### Locating the biaxial strain in the (0001) plane at which Ti2AlC (P6_3/mmc) reaches a target mean nearest-neighbour distance

Using Quantum ESPRESSO with PBEsol, we locate the biaxial strain in the (0001) plane at which Ti2AlC (P6_3/mmc) reaches a mean nearest-neighbour distance of 2.277 Å to within 0.003 Å. The available settings are limited to -1.5, 0, +1.5 and +3 %.

A first run at 0 % gives a value of 2.285 Å.
The current value is too high. Since stretching a crystal usually moves its atoms apart, the next run uses -1.5 % and gives 2.272 Å.
The target of 2.277 Å falls between the results of the adjacent settings -1.5 % and 0 %. Both miss the tolerance, so the search finds no suitable setting. The best of the two is -1.5 %, which gives 2.272 Å, and a straight line between the results meets the target at about -0.9 %.